For Co (fcc), the question is which share of Co replaced by Pt brings the density to 9.135 g/cm³, within 0.600 g/cm³. This is answered by calculations with MEAM in LAMMPS 22 Jul 2025. Runs are limited to 0, 12.5, 50, 87.5 and 100 %, and no intermediate settings are available.

At 12.5 %, the starting point, the result is 10.431 g/cm³. This is too high, and a single run does not show which way to go, so a second run is made at 87.5 %. It gives 20.101 g/cm³. A straight line through the last two runs reaches the target at about 2 %. The nearest available setting is 0 %, which gives 8.850 g/cm³. With this, the target of 9.135 g/cm³ is met within the tolerance, and the search stops here.